We wish to know the biaxial strain in the (0001) plane at which the strain normal to the plane of AlGaO3 (R3c) comes to -0.6 %, give or take 0.1 %. Calculations with LDA, carried out in VASP, will settle the question. We are restricted to the settings -1, -0.5, +0.5 and +1 %, since runs are possible at these and at no others.

Starting at -1 %, the result is 0.7 %. It is known that a crystal that is stretched in a plane usually gets thinner across it. With the present result too high, that points us towards -0.5 %, and the calculation there gives 0.3 %. Drawing a straight line through the two most recent results, we expect the target near +0.62 %. We therefore run at +0.5 %, the closest setting to hand, and obtain -0.3 %. A straight line through the last two runs reaches the target at about +1.00 %. The nearest available setting is +1 %, which gives -0.6 %. So +1 % is the answer, since it gives -0.6 %. This took four runs.

The runs described above are listed in the table below, in the order in which they were carried out.

```
strain (%)  normal strain (%)
-1                        0.7
-0.5                      0.3
0.5                      -0.3
1                        -0.6
```